Screening of crystals that contain titanium for a chosen formation energy

To find which of 15 crystals that contain titanium has a formation energy of −1.350 eV/atom within 0.100 eV/atom, I calculated the candidates one by one using the unnamed plane-wave code at the rVV10 level.

I list below the mean nearest-neighbour distance of the candidates, as known from earlier calculations.

\begin{tabular}{lrr}
\hline
candidate & structure & mean nearest-neighbour distance (Å) \\
\hline
Zr4Ti4Ag3Au & I4mm & 2.872 \\
TiAl2GaSb2As2 & Pmm2 & 2.601 \\
ZrTiSe2S2 & P3m1 & 2.564 \\
Ba2TiSnO6 & P4/mmm & 2.192 \\
Ba3Ti2SnO9 & Cmm2 & 2.132 \\
TiTaMo2Se8 & Pmm2 & 2.582 \\
Hf3TiS8 & P-3m1 & 2.541 \\
TiPtSe4 & P2/m & 2.583 \\
Ti2Se2C & I4/mmm & 2.313 \\
TiWTe2S2 & P3m1 & 2.566 \\
Ti2CS2 & I4/mmm & 2.253 \\
Hf3TiSe3S5 & P3m1 & 2.573 \\
TiCrBr2O2 & Pmm2 & 2.182 \\
HfTiSe6 & Pm & 2.592 \\
TiTaMo2Te8 & Pmm2 & 2.782 \\
\hline
\end{tabular}

Among crystals that contain titanium, a larger mean nearest-neighbour distance has mostly gone with a higher formation energy in earlier results. This guided the choice of candidates.

I began with TiTaMo2Te8, which gave −0.259 eV/atom.

As the result was above the target, the next candidate needed a smaller mean nearest-neighbour distance. ZrTiSe2S2, with 2.564 Å, gave −1.365 eV/atom.

Its value matches the target of −1.350 eV/atom within the tolerance, so this is the crystal I was looking for.